## Finding a crystal with a wanted electron affinity among films with (10-10) faces that contain tin

This search covers 9 films with (10-10) faces that contain tin. The aim is an electron affinity of 3.836 eV, with a tolerance of 0.030 eV, and the electron affinity is computed with PBE in VASP for one candidate at a time. Below are the values of band gap for all candidates, as obtained in earlier calculations.

```
candidate,crystal structure,film,band gap (eV)
PbSnS2(10-10),R-3m,7.3 Å,0.824
SnPb2Te2Se(10-10),P-3m1,15.7 Å,0.494
SiSnC2(10-10),P6_3mc,5.8 Å,0.443
Mg2Zn3SnSe3S3(10-10),P31m,6.0 Å,1.370
Rb2SnF6(10-10),P-3m1,21.4 Å,5.107
CdSn2Te3(10-10),P-3m1,3.9 Å,0.364
SiSn(10-10),wurtzite,"7.4 Å, H-capped",1.002
Si5SnC6(10-10),P31m,4.8 Å,0.228
Sn2PbS3(10-10),P-3m1,14.5 Å,0.755
```

Earlier results for films with (10-10) faces that contain tin show that those with a larger band gap mostly have a smaller electron affinity. We use this to guide the choice of candidates. A first run for PbSnS2(10-10) yields 4.185 eV. That is too high, so the next candidate should have a larger band gap. We chose Mg2Zn3SnSe3S3(10-10), whose band gap is 1.370 eV, and it gives 3.593 eV. A straight line through the last two results puts the target at a band gap of about 1.146 eV. Of the remaining candidates, SiSn(10-10) (1.002 eV) comes nearest, and it gives 3.637 eV. After three runs, we stop here without a suitable crystal. To meet the target of 3.836 eV, the band gap should lie between 0.824 eV and 1.002 eV, as both our results and the search rule indicate. No remaining candidate has band gap in that interval. The closest we came was SiSn(10-10), with 3.637 eV.